Calculations with PBEsol in VASP are run on one candidate at a time to find which of 14 crystals of the Cu3Au type has a linear thermal expansion coefficient at 300 K of 6.6 ×10⁻⁶/K, within 0.4 ×10⁻⁶/K. For each candidate, the shear modulus from earlier calculations is as follows.

| candidate | shear modulus (GPa) |
|---|---|
| NaPb3 | 13.4 |
| Pd3Sn | 67.7 |
| VIr3 | 238.0 |
| PdRu3 | 178.1 |
| LaIn3 | 32.9 |
| Ni3Sn | 88.5 |
| PtIr3 | 190.5 |
| MgPd3 | 48.2 |
| LuAl3 | 69.8 |
| CuRh3 | 108.3 |
| CaLa3 | 15.0 |
| PtRh3 | 155.5 |
| Cu3Pd | 58.3 |
| Al3Rh | 52.3 |

Among crystals of the Cu3Au type, a higher shear modulus has mostly gone with a smaller linear thermal expansion coefficient at 300 K in earlier results. The choice follows this.

A first calculation, for Pd3Sn, gives 12.0 ×10⁻⁶/K.

The last result is too high, so a crystal with a higher shear modulus comes next: PtRh3, at 155.5 GPa. It gives 7.8 ×10⁻⁶/K.

A linear estimate from the last two results places the target near a shear modulus of 180.6 GPa. The closest remaining candidate is PdRu3, at 178.1 GPa, which gives 8.3 ×10⁻⁶/K.

PdRu3 runs against the expected trend and moves away from the target. Other factors besides the shear modulus play a part. The search continues. As the value is above the target, PtIr3 is chosen next for its higher shear modulus of 190.5 GPa. It yields 6.8 ×10⁻⁶/K.

The search ends with this crystal, which meets the target after four runs.